For TiSiC2 (P-4m2), the aim is a band gap of 0.36 eV, within 0.01 eV. The question is what biaxial strain in the (110) plane gets there, and PBEsol calculations in Quantum ESPRESSO answer it. Here the choice is restricted: a run can be set up at -2, -1, 0, +1 and +2 %, but nowhere else.

To begin with, a calculation at +2 % yields 0.23 eV. A shortfall at the very edge of the range tells us where not to look. The search therefore continues on the one remaining side with 0 %, which returns 0.36 eV. That is within the tolerance, so the search ends after two runs.